Which of the crystals that contain tin has the wanted band gap

Among 14 crystals that contain tin, a crystal with a band gap of 1.82 eV, within 0.10 eV, is sought. Each band gap comes from an r2SCAN calculation in VASP, done one candidate after another. Before these calculations, all structures were relaxed with PBE. The table lists the mean atomic mass of each candidate, which is already known.

\begin{tabular}{lrr}
\hline
candidate & structure & mean atomic mass (u) \\
\hline
Ni4CuAuSn2 & R-3m & 91.59 \\
Sr2TiSnO6 & I4/m & 43.78 \\
Ca2HfSnO6 & I4/m & 47.34 \\
ZrSn3O8 & Fmm2 & 47.95 \\
ZrMn2SnO6 & R3 & 41.58 \\
SnO2 & Fd-3m & 50.24 \\
GeSnSe4 & Cmmm & 84.54 \\
HfGeSn2O8 & P2/m & 51.38 \\
Si3SnO8 & P2/m & 27.58 \\
TiSi4SnC4 & P3m1 & 32.70 \\
Mn5NiGeSn & Amm2 & 65.59 \\
Si9Sn2C & P3 & 41.85 \\
Si3Sn & R3m & 50.74 \\
Ni3Sn4 & C2/m & 92.99 \\
\hline
\end{tabular}

Among crystals that contain tin, a higher mean atomic mass has mostly gone with a smaller band gap in earlier results. The search uses this as a guide.

First, Mn5NiGeSn is calculated, giving 0.00 eV.

ZrMn2SnO6 follows, as its mean atomic mass of 41.58 u is lower and the last result was too low. The result is 1.96 eV.

Using a straight line through the last two results, the target mean atomic mass is about 43.29 u. Among the remaining candidates Sr2TiSnO6 is closest, at 43.78 u, and yields 3.28 eV.

Contrary to the rule of thumb, the value for Sr2TiSnO6 is further from the target, so more than mean atomic mass matters. The search proceeds. Since the result is too high, HfGeSn2O8 is chosen for its higher mean atomic mass (51.38 u). It gives 1.87 eV.

With the target of 1.82 eV met within the tolerance, this crystal is the one that was looked for.